## Target density search in crystals that contain ruthenium

Sought here is a crystal among 14 crystals that contain ruthenium with a density of 6.53 g/cm³, within 0.30 g/cm³. Values come from PBEsol in VASP 6.6.1, one candidate at a time.

For guidance, the known mean atomic mass of each candidate appears in the following table.

| candidate | structure | mean atomic mass (u) |
|---|---|---|
| Co2Rh2Ru | I4/mmm | 84.95 |
| RuAsN | Pmn2_1 | 63.33 |
| Ca2LuRuO6 | C2/m | 45.22 |
| RhRu | R-3m | 101.99 |
| ZnFe2Ru | Heusler | 69.53 |
| MnRu2Sn | Heusler | 93.95 |
| Ru3Mo | Pmmm | 99.79 |
| RuWO4 | P-42_1m | 58.15 |
| NbCrRu4N6 | P-3m1 | 52.77 |
| Ir3RuO8 | R-3 | 67.14 |
| Ta3Ru2W | P4/mmm | 154.80 |
| LaFe2RuO6 | R3 | 44.77 |
| Ni2Pt2RhRu | C2 | 118.59 |
| NiCuRu4 | P-3m1 | 87.75 |

Among crystals that contain ruthenium, earlier results show that a higher mean atomic mass mostly goes with a higher density, and the choice follows this.

1. For Ta3Ru2W, the first candidate, the density is 16.21 g/cm³.
2. Too high. Turning to a lower mean atomic mass, the next candidate is NbCrRu4N6 (52.77 u), which gives 9.23 g/cm³.
3. Since the result exceeds the target, LaFe2RuO6 follows, with a lower mean atomic mass of 44.77 u, and yields 6.65 g/cm³.

With a result matching 6.53 g/cm³, this crystal is the one looked for. It took three runs.